Runs with PBE in CP2K 2026.2 are used to find the biaxial strain in its plane at which TiSnSe4 (single layer) reaches a film height of 3.05 Å. A deviation of up to 0.01 Å is accepted. Runs are possible only at 0, +1, +2 and +4 %.

The first run, at 0 %, gives 3.18 Å. The first run at an extreme setting gave a value that was too high. This leaves settings on one side only. We therefore try +2 %. The result is 3.11 Å. A straight line through the last two runs reaches the target at about +3.7 %. The nearest available setting is +4 %. It gives 3.05 Å. This falls within the tolerance of the target value, 3.05 Å. The search ends after three runs.